We look for the pressure at which GeSnPbC (P3m1) has a density of 7.341 g/cm³. A deviation of up to 0.030 g/cm³ is accepted. The calculations use rev-vdW-DF2 in CP2K. Runs can be carried out at 0, 1, 2 and 4 GPa and at no other settings.

The search starts at 0 GPa. The result is 7.074 g/cm³. The current value is too low. From physics, pressure raises the density. The search therefore moves to 2 GPa. This run gives 7.346 g/cm³. With 7.346 g/cm³ at 2 GPa, the target is met. The search took two runs. Exactly 7.341 g/cm³ would lie at about 1.96 GPa. This follows from interpolating between the runs.